Aim of this experiment: find, among 11 crystals of two elements, one with a degree of spin polarisation near the Fermi level of 10.9 % (tolerance 2.0 %). Method: PBEsol in SIESTA 5.4.2, one candidate after the other. Structural relaxation was done beforehand, with r2SCAN.

The following table gives the known mean atomic mass of the candidates.

<table>
<tr><th>candidate</th><th>mean atomic mass (u)</th></tr>
<tr><td>Fe9Ni (P-6m2)</td><td>56</td></tr>
<tr><td>VO2 (P4_2/mnm)</td><td>28</td></tr>
<tr><td>FeSn (P6/mmm)</td><td>87</td></tr>
<tr><td>FeNi3 (Cu3Au type)</td><td>58</td></tr>
<tr><td>V2O3 (R-3c)</td><td>30</td></tr>
<tr><td>Fe3Ge (P6_3/mmc)</td><td>60</td></tr>
<tr><td>InFe (P6/mmm)</td><td>85</td></tr>
<tr><td>VAu (P4/nmm)</td><td>124</td></tr>
<tr><td>Mn3Pb (Cu3Au type)</td><td>93</td></tr>
<tr><td>VAg3 (Cu3Au type)</td><td>94</td></tr>
<tr><td>VCu3 (P6_3/mmc)</td><td>60</td></tr>
</table>

The choice is guided by earlier results for crystals of two elements. In those, crystals with a higher mean atomic mass mostly show a lower degree of spin polarisation near the Fermi level.

We start with FeSn and obtain a degree of spin polarisation near the Fermi level of 20.7 %. Too high. The next candidate should have a higher mean atomic mass, so we take VAg3, whose mean atomic mass is 94 u. Result: 38.0 %. The result for VAg3 moved away from the target, against the rule of thumb. So the mean atomic mass is not all that counts. We continue the search. Since we are above the target, we move to a higher mean atomic mass. VAu, at 124 u, gives 12.0 %. Hence this crystal is the one we set out to find, and the search ends.